## Locating a desired value of Fermi velocity among crystals of space group Amm2

Among 10 crystals of space group Amm2, a crystal with a Fermi velocity of 4.821 ×10⁵ m/s, within 0.070 ×10⁵ m/s, was sought by calculating the Fermi velocity of one candidate after another with PBE in FLEUR. The table below gives the known mean atomic mass of every candidate.

```
candidate  mean atomic mass (u)
VSi                        39.5
SrZrGaSb                   92.6
FeCoB2                     34.1
FePdB2                     46.0
CoNiB2                     34.8
TaNbSi2                    82.5
Ca2ZnPt                    85.2
FeNiB2                     34.0
CoPtB2                     68.9
ZrTiGe2                    71.1
```

Among crystals of space group Amm2, a higher mean atomic mass has in earlier results mostly gone with a higher Fermi velocity, which served as a guide in choosing the next candidate. Starting with CoPtB2, the calculation gives a Fermi velocity of 3.827 ×10⁵ m/s. Too low a value calls for a higher mean atomic mass, so Ca2ZnPt, with 85.2 u, follows and gives 4.845 ×10⁵ m/s. This crystal is therefore the one that was sought, and the search ended there.